## A search of crystals that contain zinc for a given formation energy

Exercise: which of 11 crystals that contain zinc has a formation energy of 0.2011 eV/atom, within 0.0500 eV/atom? The formation energy is calculated one candidate at a time with PBEsol in VASP. The table lists the mean nearest-neighbour distance of every candidate, taken from earlier calculations.

```
candidate,mean nearest-neighbour distance (Å)
Zn2SiSnBi4 (I-4),2.7246
ZnWSe4 (Pnc2),2.4870
ZnAu2GeTe4 (I-4),2.6512
Zn2Cu4GeSnSe8 (C2),2.4040
SrZnAsI (Pmm2),2.7215
ZnGeO2 (Pmc2_1),1.8891
ZnAl2O4 (I4/mmm),1.7754
Zn5Cd3O8 (Pm),1.9998
MgZnCd2Te4 (P3m1),2.7377
ZnAu (CsCl type),2.7102
Zn2CdHg3Se6 (P3m1),2.5516
```

Earlier results for crystals that contain zinc show that those with a larger mean nearest-neighbour distance mostly have a higher formation energy. This guides the choice of the next candidate.

The first candidate is Zn2CdHg3Se6. Its formation energy comes out as -0.3812 eV/atom. The result is below target, so a larger mean nearest-neighbour distance is called for. Zn2SiSnBi4 has 2.7246 Å and comes out at 0.1821 eV/atom. This is the required crystal. The search took two runs.